For Na2Li3F5 (I4/mmm), the biaxial strain in the (001) plane giving an in-plane stress of 2.151 GPa within 0.300 GPa is located by calculations with PBEsol in Quantum ESPRESSO 7.5. Runs can be performed at -3, -1.5, +1.5 and +3 %, and at no other setting.

A first calculation at +3 % gives 2.859 GPa. It is known that more stretching needs more tensile stress. As the value was too high, the search moved to +1.5 %, and the result was 1.601 GPa. The target of 2.151 GPa falls between the results for +1.5 % and +3 %, which are neighbouring settings. Both results miss it by more than the tolerance. The nearest is +1.5 %, which gives 1.601 GPa. On a straight line between the two, the target corresponds to roughly +2.2 %.